## Finding the right share of O replaced by F for a chosen lattice parameter c in MgZn2CdO4 (Pm)

Calculations with revPBE+D3, run in SIESTA 5.4.2, are used to find the share of O replaced by F that brings the lattice parameter c of MgZn2CdO4 (Pm) to 6.8638 Å, allowing 0.0010 Å either way. The choice is limited, as the calculations can be carried out only at 0, 6.25, 12.5 and 25 %.

The opening run is made at 12.5 % and returns 6.8606 Å. The result lies below the target. To learn which way to move, we need a second point, so the next run is at 25 %. It comes out at 6.8635 Å. That lies within the tolerance, and no further runs are needed.